**A target surface energy among films with (010) faces**

Among 10 films with (010) faces, the aim is to find one with a surface energy of 0.21 J/m², within 0.05 J/m². The surface energy is calculated with PBEsol in GPAW, one candidate at a time.

The starting point is the mean nearest-neighbour distance of each candidate, taken from earlier calculations. The table lists them.

```
candidate	crystal structure	film	mean nearest-neighbour distance (Å)
Ga3SbAs2(010)	Cc	10.7 Å	2.47
Mg2SeS(010)	Pmmn	21.3 Å	2.60
Al5CoNi(010)	Cm	4.2 Å	2.41
Ge4TeSeS2(010)	Cm	7.9 Å	2.51
CuBiS2(010)	Pnma	5.8 Å	2.31
FeCo(010)	P2_1/m	11.8 Å	2.38
RbK5Cl6(010)	C2/m	20.0 Å	3.08
Cd2HgTe2S(010)	Imm2	8.9 Å	2.63
CuAgSnSe3(010)	Cm	8.3 Å	2.45
Al3Ga2InAs6(010)	Cm	12.2 Å	2.46
```

In films with (010) faces, the surface energy and the mean nearest-neighbour distance have mostly varied in opposite directions in earlier results. The search relies on this tendency when choosing candidates.

First, CuAgSnSe3(010) is examined. Its surface energy is 0.32 J/m². Since the result is too high, a candidate with a larger mean nearest-neighbour distance is chosen. Ga3SbAs2(010) has a mean nearest-neighbour distance of 2.47 Å and gives 0.53 J/m². For Ga3SbAs2(010), the value moved the wrong way. The mean nearest-neighbour distance alone does not determine the result. Further candidates are examined. Since the result is too high, a candidate with a larger mean nearest-neighbour distance is chosen. Mg2SeS(010) has a mean nearest-neighbour distance of 2.60 Å and gives 0.44 J/m². Too high a value calls for a larger mean nearest-neighbour distance. The candidate Cd2HgTe2S(010), with 2.63 Å, is calculated next and gives 0.24 J/m². With this result the sought crystal is found. The search is complete.